## Matching a set volume per atom within a group of crystals of three elements

Search over 11 crystals of three elements for a volume per atom of 24.53 Å³ within 0.60 Å³. Method: r2SCAN in VASP 6.6.1, one candidate per run. The mean atomic mass, already known, is listed for each candidate:

| candidate | structure | mean atomic mass (u) |
|---|---|---|
| Zr2CN | Pmmn | 52 |
| LiAg3Cl4 | P-43m | 59 |
| GaSbAs2 | P-4m2 | 85 |
| YRu2Si2 | I4/mmm | 69 |
| CuBiF4 | R-3m | 58 |
| ZnPbS2 | R3m | 84 |
| PdRuSi2 | Pmn2_1 | 66 |
| Zn6Te5Se | P31m | 92 |
| NbVN2 | Pmm2 | 43 |
| Cu3AuSn4 | C2/m | 108 |
| Ge7Te6Se | R3 | 97 |

Guide: for crystals of three elements, earlier results show a larger volume per atom mostly where the mean atomic mass is higher.

The first candidate is NbVN2, with a volume per atom of 9.75 Å³. Below the target, so a higher mean atomic mass is needed: GaSbAs2, at 85 u, gives 27.85 Å³. The last two results, joined by a straight line, point to a mean atomic mass near 77 u. ZnPbS2, at 84 u, comes nearest and gives 24.12 Å³. So this crystal is the one sought.